Our goal was an electron affinity of 4.662 eV, within 0.010 eV, for InN (zinc blende). The question was which thickness of a film with (110) faces gave this, and we found out by calculation with PBE+D4 in CP2K 2026.2. As a first step, done beforehand, the crystal structures had been relaxed with PBE. We restricted ourselves to 5.3, 7.1, 8.9 and 10.7 Å, because no calculations could be carried out at any other setting.

We began with a run at 5.3 Å, which gave 4.572 eV.

We had started at one end of the range, and the result there was already too low. Because no setting lay further out on that side, the search could only continue in the other direction. The next run used 8.9 Å and returned 4.766 eV.

Between 5.3 Å and 8.9 Å the value had crossed the target. A run at 7.1 Å, between the two, gave 4.658 eV.

This was within the tolerance, so the search stopped here.

The runs described so far are gathered in the following table, in the order in which they were done.

| thickness (Å) | electron affinity (eV) |
|---|---|
| 5.3 | 4.572 |
| 8.9 | 4.766 |
| 7.1 | 4.658 |